The target is a mean nearest-neighbour distance of 2.607 Å (within 0.002 Å) for ZrS2 (single layer). Calculations with PBE in GPAW locate the required biaxial strain in its plane. We considered exclusively the values -1.5, 0, +1.5 and +3 %.

We start at +3 % and obtain 2.625 Å. Physical reasoning sets the next step: stretching a crystal usually moves its atoms apart. As the value is too high, the search continues at 0 % and obtains 2.591 Å. From a straight line through the two latest results, the target lies near +1.4 %. We use +1.5 %, the closest setting, and obtain 2.608 Å. Agreement with the target of 2.607 Å is within the tolerance, which concludes the search after three runs.